Which of the crystals that contain antimony has the density of states near the Fermi level we want

You wanted to know which of the 10 crystals that contain antimony has a density of states near the Fermi level of 0.345 states/eV per atom, within 0.030 states/eV per atom. Since the density of states near the Fermi level has to be calculated for one candidate at a time, I ran them one after another with PBEsol in Quantum ESPRESSO.

Each candidate's mean nearest-neighbour distance was already available from earlier calculations, and the table below lists them.

```
candidate   structure  mean nearest-neighbour distance (Å)
Hf4Sb4C        I4/mmm                                 2.61
Al2GaSb2N          Cm                                 2.17
YSb         CsCl type                                 3.25
In2Au3Sb         C2/m                                 2.84
MnPt2Sb       Heusler                                 2.78
AuSbTeSe          R3m                                 2.83
AlBSbN         Pmc2_1                                 1.86
BaSn2Sb2        P-3m1                                 3.04
Ga3InSb3As       P3m1                                 2.60
CuSbTe2          P3m1                                 2.65
```

Among crystals that contain antimony, a larger mean nearest-neighbour distance has mostly gone with a higher density of states near the Fermi level in earlier results, which helped decide which candidate to try. I started with AlBSbN, whose density of states near the Fermi level came out at 0.121 states/eV per atom. To bring the value up, the next candidate needed a larger mean nearest-neighbour distance, so I took Ga3InSb3As (2.60 Å), which gave 0.065 states/eV per atom. Ga3InSb3As did not behave as the rule of thumb suggested and moved the result away from the target. Evidently the mean nearest-neighbour distance is not the whole story, and I kept going. To bring the value up, the next candidate needed a larger mean nearest-neighbour distance, so I took BaSn2Sb2 (3.04 Å), which gave 0.626 states/eV per atom. From a straight line through the last two results I estimated a mean nearest-neighbour distance of about 2.82 Å, and AuSbTeSe, at 2.83 Å, was the closest one still untried. Its result was 0.332 states/eV per atom. This is therefore the crystal the search was meant to find, reached after four runs.